Target ionisation energy within single layers that contain oxygen

Which of 9 single layers that contain oxygen has an ionisation energy of 5.678 eV, within 0.200 eV? The ionisation energy is calculated with PBE in GPAW, one candidate at a time. The table lists the mean nearest-neighbour distance of every candidate, taken from earlier calculations.

| candidate | mean nearest-neighbour distance (Å) |
|---|---|
| PtO2 | 2.047 |
| MoO3 | 1.758 |
| AgPb4ClO4 | 2.308 |
| Sn2Pb2S3O | 2.436 |
| CaSnO2 | 2.157 |
| Pb4S3O | 2.607 |
| ZnSnO2 | 2.040 |
| ZrSnO4 | 2.110 |
| V2Sn3O8 | 1.823 |

The choice is guided by earlier results for single layers that contain oxygen: where the mean nearest-neighbour distance is larger, the ionisation energy is mostly lower.

1. Calculated first, Pb4S3O has an ionisation energy of 3.870 eV.
2. The result falls short, so the search moves to a smaller mean nearest-neighbour distance: AgPb4ClO4 (2.308 Å) yields 5.679 eV.

This is the crystal the search was for, and no further candidate is checked.